Using SevenNet-0+D3(BJ) in SevenNet 0.13.0, the shear modulus of 10 crystals of space group C2/m is calculated one at a time until one comes to 69 GPa, within 2 GPa.

For reference, these are the formation energies of the candidates, known from earlier calculations:

\begin{tabular}{lr}
\hline
candidate & formation energy (eV/atom) \\
\hline
ZnCdBr4 & -1.067 \\
ScInO3 & -2.601 \\
ScAlCu2O4 & -2.236 \\
LaY5Nb2O14 & -3.383 \\
MgZnCl4 & -1.647 \\
Ba2LaNbO6 & -3.093 \\
HfNbO4 & -2.944 \\
La2YCu3O6 & -2.351 \\
HfGeO4 & -2.618 \\
ScAlO3 & -3.370 \\
\hline
\end{tabular}

For crystals of space group C2/m, earlier results suggest that the formation energy and the shear modulus mostly move in opposite directions: a higher formation energy tends to mean a lower shear modulus. I chose the candidates with this in mind.

1. The first candidate was ScInO3, with a shear modulus of 35 GPa.
2. The result lies below the target. The next candidate was LaY5Nb2O14, with a lower formation energy of -3.383 eV/atom, and it gave 74 GPa.
3. A linear estimate from the last two results points to a formation energy of about -3.283 eV/atom. I took ScAlO3, the nearest of those left with -3.370 eV/atom, and got 70 GPa.

Since that is close enough to 69 GPa, this crystal is the one the search was meant to find, and the search ends after three runs.